### Reaching a target density for NbP (I4_1md) by adjusting the biaxial strain in the (001) plane

We want the density of NbP (I4_1md) to equal 6.315 g/cm³, within 0.008 g/cm³. The setting we vary is the biaxial strain in the (001) plane. Each run is a PBE calculation in CP2K 2026.2. Keep in mind that only a few settings are available. They are -0.8, 0, +0.8 and +1.6 %.

The first run is at 0 %. It gives 6.373 g/cm³.

The current value is too high. Here the physics helps, since stretching a crystal usually lowers its density. The next setting is therefore +1.6 %. It gives 6.258 g/cm³.

From the last two runs, a linear estimate gives about +0.81 %. The nearest available setting is +0.8 %. It yields 6.318 g/cm³.

This result is within the tolerance. No more runs are needed.